Selection of a crystal with a given bulk modulus from crystals that contain indium

Among 13 crystals that contain indium, one with a bulk modulus of 178.2 GPa ± 6.0 GPa is to be found. PET-OMat-S calculations in UPET are made for one candidate at a time.

From earlier calculations, the following values of volume per atom are available for the candidates:

```
candidate	structure	volume per atom (Å³)
In4NiPd	P4/mmm	21.354
InCuAgPt	Pmmm	16.530
InAuSn2	P-3m1	28.505
AlIn2SbAs2	Cm	29.497
Sc2Al2InN5	R3m	10.585
ScAlGa3InN6	R3	12.669
YSc2In3N6	C2	12.840
MnCr3GaIn	P4mm	13.455
Ga2InSb3	P6_3mc	32.237
AlGa2In2P5	Imm2	22.970
Sc3Al2InN6	Cm	10.837
TaInPt	half-Heusler	20.489
ScAlIn2N4	P2/m	11.538
```

Among crystals that contain indium, a larger volume per atom has mostly been found together with a lower bulk modulus in earlier results. The choice of the next candidate was guided by this.

First, TaInPt is tried, giving 156.2 GPa. Too low a value is found, so the search moves to a smaller volume per atom. For InCuAgPt, with 16.530 Å³, 123.9 GPa is obtained. With InCuAgPt, the result moved away from the target instead of toward it. The volume per atom is evidently not all that counts, and further candidates are tried. Since the value is too low, a smaller volume per atom is looked for. Sc3Al2InN6 (10.837 Å³) is chosen and gives 194.0 GPa. Fitting a straight line to the last two results gives a volume per atom of about 12.120 Å³. So ScAlGa3InN6 is next, at 12.669 Å³. Its result is 149.6 GPa. Following a straight line through the last two results, a volume per atom of about 11.489 Å³ should fit. ScAlIn2N4, with 11.538 Å³, is the nearest remaining and gives 180.4 GPa. The search is complete at this point. The crystal sought is this one, found after five runs.